Among 12 films that contain germanium, we look for an ionisation energy of 5.3 eV with a tolerance of 0.1 eV. The ionisation energy of each candidate is calculated with PBE in GPAW 26.7.0, one at a time.

Before choosing, we collect what is already known. Earlier calculations provide the band gap for each candidate:

| candidate | crystal structure | film | band gap (eV) |
|---|---|---|---|
| Ge3TeSeS(010) | Cm | 10.0 Å | 0.73 |
| Na2ZnGeO4(010) | C2/m | 6.1 Å | 2.40 |
| SiGeN2O(010) | Cc | 11.4 Å | 2.35 |
| NaGe2N3(110) | Cmc2_1 | 10.1 Å | 1.90 |
| GePbSe2(110) | P4/mmm | 6.0 Å | 0.99 |
| MgGeN2(100) | Pna2_1 | 8.3 Å | 1.27 |
| Ge2SnTeSe2(11-20) | P3m1 | 4.2 Å | 1.02 |
| NaGeN(11-20) | P6_3mc | 6.2 Å | 0.89 |
| Ge2SnPb(11-20) | P3m1 | 8.9 Å | 0.17 |
| GeSn2Pb(11-20) | P3m1 | 4.6 Å | 0.16 |
| Si3Ge(010) | Imm2 | 12.9 Å, H-capped | 0.59 |
| SiGe2Sn(11-20) | R3m | 8.4 Å, H-capped | 0.95 |

For films that contain germanium, earlier results give a useful rule: when the band gap is larger, the ionisation energy is mostly higher too. The choice below follows this rule.

We start with Ge2SnPb(11-20), which gives 4.4 eV. The value is short of the target, so a crystal with a larger band gap comes next. For Ge2SnTeSe2(11-20), with 1.02 eV, the result is 4.9 eV. From the last two results, a straight line points to a band gap near 1.70 eV. NaGe2N3(110) is nearest among those left, with 1.90 eV, and gives 4.7 eV. The result for NaGe2N3(110) moved away from the target, against the rule of thumb. So the band gap does not decide everything. The search continues. To raise the result, we choose a larger band gap. The candidate Na2ZnGeO4(010) (2.40 eV) gives 5.3 eV. Na2ZnGeO4(010) meets the target with 5.3 eV. The search took four runs.